Using VASP with PBE+D3(BJ), a series of runs for NaBH4O4 (P2_1/c) was made to locate the pressure that gives a volume per atom of 8.111 Å³ to within 0.020 Å³. At 0, 0.5, 1 and 2 GPa, and at no other setting, runs could be performed.

A value of 8.428 Å³ is obtained in the first run, at 0.5 GPa.

Because pressure lowers the volume per atom, a result that is too high points to 1 GPa as the next setting. That run gives 8.307 Å³.

A straight line through the last two runs reaches the target at about 1.81 GPa. The nearest available setting is 2 GPa, which gives 8.099 Å³.

The result meets the target of 8.111 Å³ within the tolerance, which ends the search.